Among 15 crystals that contain zirconium, one is sought whose density equals 5.276 g/cm³ to within 0.200 g/cm³. Candidates are calculated in turn with PBEsol, using VASP. The mean atomic mass is already known for each candidate and is listed below:

| candidate | structure | mean atomic mass (u) |
|---|---|---|
| ZrSi2 | P6/mmm | 49.13 |
| ZrB | P4/mmm | 51.02 |
| ZrSi3O8 | Pmm2 | 25.29 |
| ZrNbFe4 | F-43m | 67.92 |
| ZrH | P4_2/mmc | 46.12 |
| ZrTi7C8 | Fm-3m | 32.65 |
| ZrOs | CsCl type | 140.73 |
| Zr3Ge | Fm-3m | 86.58 |
| Zr2N | P1 | 65.48 |
| ZrS2 | P-6m2 | 51.78 |
| ZrB | rock salt | 51.02 |
| ZrTiN2 | P4/mmm | 41.78 |
| Ba4ZrHf3O12 | C2/m | 68.40 |
| ZrH2 | P1 | 31.08 |
| ZrTiN2 | R-3m | 41.78 |

Within crystals that contain zirconium, earlier calculations show that a higher density mostly accompanies a higher mean atomic mass. Candidates are chosen with this in mind.

1. The search begins with ZrOs. Its density is calculated to be 13.651 g/cm³.
2. As the result exceeds the target, the next candidate should have a lower mean atomic mass. ZrTi7C8, with 32.65 u, gives 5.274 g/cm³.

Its value lies within the tolerance, and this crystal is accordingly the one that was sought. The search required two runs.